The volume per atom of GaBi (zinc blende) was to be brought to 30.67 Å³, within 0.10 Å³, by choice of the pressure. The runs used PBE in VASP. Runs were possible only at the following settings: 0, 1, 2 and 4 GPa.

A first run at 0 GPa gave 33.58 Å³. The next setting, 1 GPa, was chosen on the side indicated by the fact that pressure lowers the volume per atom, as the value so far was too high. It gave 32.71 Å³. From the last two runs, a linear estimate pointed to about 3.3 GPa. At 4 GPa, the nearest setting available, the result was 30.68 Å³. This was close enough to 30.67 Å³, and the search was closed after three runs.

The runs were made in the following order.

| pressure (GPa) | volume per atom (Å³) |
|---|---|
| 0 | 33.58 |
| 1 | 32.71 |
| 4 | 30.68 |